## Density of Si3Ge4Sn (P-43m) as a function of biaxial strain in the (001) plane

Using PBEsol in GPAW 26.7.0, runs at several settings of the biaxial strain in the (001) plane are made until the density of Si3Ge4Sn (P-43m) lies within 0.010 g/cm³ of 4.487 g/cm³. Calculations are available only at -2, -1, 0, +1 and +2 %.

At 0 %, the first run yields 4.453 g/cm³. Given that stretching a crystal usually lowers its density and that the present value is too low, the next run uses -2 %. Its result is 4.562 g/cm³. From a linear estimate through the last two points, the target lies at about -0.6 %. The run at the nearest available setting, -1 %, gives 4.506 g/cm³. Since 4.487 g/cm³ falls between the results for the neighbouring settings -1 % and 0 %, and neither result is within the tolerance, no setting is accepted. The closest is -1 %, with 4.506 g/cm³. A straight line through both results meets the target at about -0.6 %.